The question here is at which share of Sr replaced by Ca the mean nearest-neighbour distance of Sr2ZnWO6 (P2_1/c) reaches 2.0424 Å, within 0.0020 Å. Calculations with PET-OMAD-S in UPET 0.3.1 are used to answer it. The available settings are limited to 0, 25, 50, 75 and 100 %, and no runs are possible between or beyond them.

A first run at 0 % gives 2.0551 Å. The starting setting sat at the edge of what is available, and the value it produced is too high. That leaves only settings on one side. Running 50 % next gives 2.0334 Å. Drawing a straight line through the last two results gives about 29 % for the target. The closest setting that can be run is 25 %. It gives 2.0433 Å. This is within the tolerance, so the search ends here after three runs.